Among 14 crystals that contain indium, we look for one whose maximum zone-centre phonon frequency without LO shift equals 286.2 cm⁻¹ within 20.0 cm⁻¹. SevenNet calculates the maximum zone-centre phonon frequency without LO shift at the SevenNet-0 level for one candidate at a time. The following table gives the mean atomic mass of every candidate.

\begin{tabular}{lr}
\hline
candidate & mean atomic mass (u) \\
\hline
GaIn3N4 (P3m1) & 58.78 \\
InAsOF5 (C2/m) & 37.59 \\
In5Sb3P2 (I-4m2) & 100.13 \\
In6PN5 (Cm) & 65.83 \\
Sc2GaIn2N5 (Imm2) & 45.93 \\
YSc2In2N5 (Cm) & 47.85 \\
GaInTe3 (P6\_3/mmc) & 113.47 \\
In5SbP2N2 (R3m) & 78.58 \\
LaInPb (I4\_1md) & 153.64 \\
Ga5InSb6 (R3) & 99.50 \\
ScZn4InO7 (P6\_3/mmc) & 41.02 \\
Ga2In3Sb2As3 (R3m) & 95.22 \\
GaIn2As2P (I-4m2) & 80.03 \\
GaInSb2 (P3m1) & 107.02 \\
\hline
\end{tabular}

The choice draws on earlier results for crystals that contain indium: where the mean atomic mass is higher, the maximum zone-centre phonon frequency without LO shift is mostly lower. We start with GaInTe3, which gives 194.0 cm⁻¹. To raise the value, we pick a crystal with a lower mean atomic mass, Ga5InSb6 at 99.50 u. It gives 179.8 cm⁻¹. The value for Ga5InSb6 goes the wrong way despite its mean atomic mass. The rule of thumb has limits, and the search carries on. To raise the value, we pick a crystal with a lower mean atomic mass, In5SbP2N2 at 78.58 u. It gives 433.0 cm⁻¹. From the last two results, a linear estimate gives a mean atomic mass of about 90.71 u. The closest candidate left is Ga2In3Sb2As3 (95.22 u), which gives 200.6 cm⁻¹. A linear estimate places the target at about 89.09 u in mean atomic mass, so we run GaIn2As2P, whose mean atomic mass of 80.03 u is nearest. The result is 299.0 cm⁻¹. That result matches the target within the tolerance, and this crystal is the one the search looks for.